Search for the biaxial strain in the (001) plane that brings the density of Li6Hf2O7 (C2/c) to 5.325 g/cm³, within 0.020 g/cm³, using PBE calculations in VASP. Possible settings for the runs: -3, -1.5, 0, +1.5 and +3 % only.

First run at +3 %: 5.198 g/cm³. 0 % next, because the value is too low and stretching a crystal usually lowers its density. Result: 5.431 g/cm³. The last two runs, joined by a straight line, meet the target at roughly +1.4 %. Using +1.5 %, the nearest available, gives 5.312 g/cm³. That meets the target of 5.325 g/cm³ within tolerance. No further runs needed.